The biaxial strain in the (0001) plane is varied until the calculated density of MgSc7 (P-6m2) comes within 0.01 g/cm³ of 3.25 g/cm³. All runs use LDA in GPAW. The admissible settings for a run are limited to -2.4, -1.2, 0, +1.2 and +2.4 %.

At 0 %, the first run yields 3.15 g/cm³.

At this stage the result was too low. It is known that stretching a crystal usually lowers its density. Accordingly, the search moved to -2.4 %, where the calculated value was 3.25 g/cm³. This result lies within the tolerance, and the search ended.